# Screening crystals with the fluorite structure for a target minimum direct gap

I ask which of 14 crystals with the fluorite structure has a minimum direct gap of 3.7 eV, within 0.2 eV, and calculate the minimum direct gap for one candidate at a time with PBEsol in Quantum ESPRESSO. For each candidate, the table gives its formation energy from earlier calculations.

```
candidate	formation energy (eV/atom)
CaF2	-3.968
SnF2	-2.225
BaCl2	-2.647
CdBr2	-0.720
SrH2	-0.566
BaH2	-0.508
BaBr2	-2.404
SiO2	-1.734
MgF2	-3.451
SrCl2	-2.578
BaF2	-3.932
CaCl2	-2.443
PbF2	-2.383
TiO2	-2.898
```

The choice is guided by a trend seen earlier for crystals with the fluorite structure. Where the formation energy is higher, the minimum direct gap is mostly smaller. BaCl2 comes first and gives 5.5 eV. That is too high, so I turn to a crystal with a higher formation energy: SiO2, whose formation energy is -1.734 eV/atom. It gives 1.9 eV. A linear estimate from the last two results places the target near a formation energy of -2.191 eV/atom. The closest remaining candidate is SnF2 (-2.225 eV/atom). It gives 3.3 eV. The linear estimate through the last two points is a formation energy of -2.365 eV/atom. The nearest candidate still open is PbF2, with -2.383 eV/atom. The result is 4.5 eV. After four runs, I have not found a suitable crystal. The results and the search rule place the formation energy of the wanted crystal between -2.383 eV/atom and -2.225 eV/atom, and no candidate left untried lies in that interval. The nearest value I obtained was 3.3 eV, for SnF2.